At which pressure does the mean nearest-neighbour distance of Cs6ZnCoCl10 (I-42m) reach 2.6702 Å, within 0.0050 Å? This section answers the question with PBEsol calculations in GPAW. Calculations are available at 0, 1.5, 3 and 4.5 GPa and at no other settings.

At 0 GPa, the first run gives a value of 2.7720 Å. At this point the value is too high. It is known that pressure usually brings the atoms closer together, so the search moves to 3 GPa. The result there is 2.6957 Å. From the last two runs, a linear estimate gives about 4.0 GPa. The run at 4.5 GPa, the nearest setting available, yields 2.6699 Å. Since this is close enough to 2.6702 Å, the search is complete.